Aim of these runs: find the biaxial strain in the (001) plane at which the minimum direct gap of AlAs (zinc blende) comes to 1.73 eV within 0.01 eV. Method: PBEsol, program: CP2K. I can only run the calculations at -1, -0.5, 0, +0.5 and +1 %.

At +1 % the first run gives 1.58 eV.

With the first run at an end of the range and its value too low, only settings on one side remain. I tried 0 % and got 1.73 eV. This is close enough to 1.73 eV, and the search ends.